We determine, with PBEsol in SIESTA, the share of Cd replaced by Hg at which CdCN2 (R-3m) attains a mean nearest-neighbour distance of 1.545 Å to within 0.001 Å. The accessible settings are restricted to 0, 33.3, 66.7 and 100 %.

The first run, at 33.3 %, gives 1.538 Å. This is too low, and one run does not show the direction, so a second run follows at 100 %. It gives 1.548 Å. The last two results, joined by a straight line, meet the target near 80 %. At 66.7 %, the closest available setting, the value is 1.543 Å. Between the adjacent settings 66.7 % and 100 %, the result crosses the target of 1.545 Å without either falling within tolerance. 66.7 % is closest, with 1.543 Å. Linear interpolation gives about 80 %.